Strain along [1-100] under uniaxial stress as a handle on the volume per atom of Si9Ge (R3m)

So, for Si9Ge (R3m), we're looking for the strain along [1-100] under uniaxial stress where the volume per atom comes out at 20.513 Å³, within 0.020 Å³. Each run is a SevenNet-0 calculation in SevenNet. Our options for the calculation are -2, -1, 0, +1 and +2 %. Any answer has to be one of these.

We start at −1 % and get 20.591 Å³. So far the result is too high. We know that stretching a crystal usually gives it more volume. That points us to −2 %, which comes out at 20.503 Å³. Here the result is inside the tolerance, and the search is done after two runs. Between the runs, an interpolation puts exactly 20.513 Å³ at about −1.89 %.